PET-MAD-S 1.6 calculations in UPET locate the pressure that gives Zr2N2O (I4/mmm) a lattice parameter a of 3.9552 Å, within 0.0020 Å. We can run calculations only at 0, 1.5, 3 and 4.5 GPa.

At 0 GPa, the first run yields 4.0048 Å. The current result is too high, and pressure usually shortens the lattice parameters. The search therefore tries 3 GPa next and obtains 3.9716 Å.

From the last two runs, a linear estimate gives about 4.5 GPa. The closest setting is 4.5 GPa, and it gives 3.9562 Å. This is close enough to 3.9552 Å to meet the tolerance, so no further runs follow.

The following table collects all runs from this study in the order they were carried out.

| pressure (GPa) | a (Å) |
|---|---|
| 0 | 4.0048 |
| 3 | 3.9716 |
| 4.5 | 3.9562 |